Ge2PbC3 (single layer): biaxial strain in its plane required for a specified film height

Calculations with PBEsol in GPAW are used to find the biaxial strain in its plane at which Ge2PbC3 (single layer) has a film height of 7.553 Å, within 0.005 Å. Only the settings 0, +1.2, +2.4 and +4.8 % are supported for runs.

The first run, at 0 %, gives 7.615 Å. With the first run at an end of the range and its value too high, only one direction is left to explore. The workflow continues with +2.4 %: 7.550 Å. The target of 7.553 Å is met within the tolerance after two runs.